# Finding the biaxial strain in the (001) plane that gives YHf2Ta (Pmm2) its target volume per atom

The question for YHf2Ta (Pmm2) is at which biaxial strain in the (001) plane its volume per atom reaches 22.73 Å³, within 0.01 Å³. We are answering it with PET-OMat-S calculations in UPET 0.3.1. Only -2.4, -1.6, -0.8 and 0 % are open to us as settings for the runs.

We started at 0 % and got 23.02 Å³. Our current value is too high, and stretching a crystal usually gives it more volume. That tells us which side to search, so the next setting was -0.8 %, giving 22.92 Å³.

A straight line through the last two runs reaches the target at about -2.32 %. The nearest setting we can use is -2.4 %, which gives 22.73 Å³. This meets the target of 22.73 Å³ within the tolerance, and the search is finished.